Goal: find the biaxial strain in the (001) plane at which the mean nearest-neighbour distance of Rb2SnBr6 (Fm-3m) reaches 2.8478 Å, within 0.0010 Å. Calculations with PBEsol in VASP answer this. Calculations are available at -2.25, -1.5, -0.75 and 0 % and at no other settings.

The first run, at 0 %, gives 2.8705 Å. Current result too high, and stretching a crystal usually moves its atoms apart, so the search moves to −0.75 %. Result: 2.8631 Å. Drawing a straight line through the last two results puts the target near −2.30 %. Next run at −2.25 %, the nearest available, gives 2.8481 Å. Close enough to 2.8478 Å, and the search stops here.

Table of these runs, chronological:

\begin{tabular}{lr}
\hline
strain (\%) & mean nearest-neighbour distance (Å) \\
\hline
0 & 2.8705 \\
-0.75 & 2.8631 \\
-2.25 & 2.8481 \\
\hline
\end{tabular}